It is to be determined at which strain along [100] under uniaxial stress the mean nearest-neighbour distance of Ti3Al8Mo (Imm2) is 2.707 Å, with a tolerance of 0.001 Å. PET-OMat-S calculations in UPET are used for this. Only the settings -3, -2, -1 and 0 % are available for the runs.

A first run was made at 0 %, giving 2.713 Å.

It is known that stretching a crystal usually moves its atoms apart. As the current value is too high, -1 % is chosen for the next run, and a value of 2.707 Å is obtained.

The result lies within the tolerance of the target, and no further runs are made. In total, two runs were required.